Among 11 crystals that contain sulfur, a crystal with a minimum direct gap of 6.79 eV, within 0.09 eV, was sought by calculating the minimum direct gap of one candidate after another with HSE06@PBE in GPAW 26.7.0. The atomic positions and cell shapes had been optimized beforehand with PBE.

The mean atomic mass of each candidate is already known and is listed in the following table.

\begin{tabular}{lrr}
\hline
candidate & structure & mean atomic mass (u) \\
\hline
HfPbSO2 & P4/mmm & 89.95 \\
SnPb2S4 & Ama2 & 94.48 \\
Zn3SO2 & Imm2 & 43.37 \\
Zn2CdSe2S & Cm & 72.20 \\
Na2SO & P31m & 23.51 \\
SrSnS3 & R3m & 60.50 \\
Hf2As2S & P-3m1 & 107.78 \\
Mg2SnS4 & Pnma & 42.22 \\
BeS & zinc blende & 20.54 \\
Pb6Te2SeS3 & P2/m & 139.46 \\
NaS & P-62m & 27.52 \\
\hline
\end{tabular}

The choice was guided by earlier results for crystals that contain sulfur, in which a higher mean atomic mass usually accompanied a smaller minimum direct gap.

For HfPbSO2, the first crystal calculated, the minimum direct gap is 2.13 eV. The value being too low, the search turns to Na2SO, which has a lower mean atomic mass (23.51 u). Its calculated value is 2.86 eV. Since the value falls short of the target, the next candidate is BeS, whose mean atomic mass is lower at 20.54 u. Its result is 6.84 eV. The calculation for BeS yields 6.84 eV, in agreement with the target of 6.79 eV.